At which pressure does the Fermi velocity of GaCu2Ir (Heusler) come to 6.93 ×10⁵ m/s, within 0.02 ×10⁵ m/s? This was determined from PBEsol calculations in GPAW 26.7.0. It should be kept in mind that calculations are possible at 0, 5, 10, 15 and 20 GPa and at no other settings.

The first run, at 20 GPa, gives 7.25 ×10⁵ m/s. A result that is too high at the edge of the range leaves only one direction open. Accordingly, 15 GPa was chosen next, giving 7.16 ×10⁵ m/s.

The linear estimate based on the last two points is about 2.2 GPa. Since 0 GPa is the nearest setting that can be used, it was run next and yields 6.81 ×10⁵ m/s. A straight line through the last two runs reaches the target at about 5.1 GPa. The nearest available setting is 5 GPa, which gives 6.94 ×10⁵ m/s. This falls within the tolerance, so the search is complete after four runs.